Which of 12 point defects in crystals that contain aluminium has a substitution energy of 0.53 eV, within 0.10 eV? We calculate the substitution energy with r2SCAN in the unnamed code, one candidate after another.

Earlier calculations give the change in volume per atom of each candidate, as the following table lists.

| candidate | crystal structure | defect | change in volume (%) |
|---|---|---|---|
| LaAlO3 | R-3c | Er-doped, cell of 40 atoms | -0.873 |
| AlInIr6 | P4/mmm | Pd-doped, cell of 32 atoms | 0.126 |
| Al2O3 | C2/m | Er-doped, cell of 60 atoms | 2.327 |
| GaAlAs2 | P3m1 | Sn-doped, cell of 48 atoms | 1.596 |
| AlSb | zinc blende | Hg-doped, cell of 54 atoms | 0.489 |
| AlAs | zinc blende | Cu-doped, cell of 32 atoms | -0.631 |
| AlB2 | P6/mmm | Ge-doped, cell of 24 atoms | 2.979 |
| AlNi | CsCl type | Pt-doped, cell of 32 atoms | 0.743 |
| AlRu | CsCl type | Co-doped, cell of 32 atoms | -0.780 |
| Zr2Al4C5 | R-3m | B-doped, cell of 33 atoms | 1.378 |
| Al2Ru | I4/mmm | Cd-doped, cell of 48 atoms | 0.969 |
| Al | I4/mmm | Pb-doped, cell of 36 atoms | 2.969 |

For point defects in crystals that contain aluminium, earlier results link a larger change in volume per atom to a mostly higher substitution energy, and the search relies on this link.

1. For the first candidate, Er-doped LaAlO3, the calculation yields 0.19 eV.
2. This is too low, so we turn to a crystal with a larger change in volume per atom: Cu-doped AlAs, with -0.631 %, which gives 2.82 eV.
3. A linear estimate from the last two results places the target near a change in volume per atom of -0.842 %. The nearest remaining candidate is Co-doped AlRu (-0.780 %), which yields 0.40 eV.

None of the untried candidates has a change in volume per atom between -0.780 % and -0.631 %, the range in which the results so far and the search rule place the wanted crystal. The search therefore ends after three runs without finding it. The closest value belongs to Co-doped AlRu, at 0.40 eV.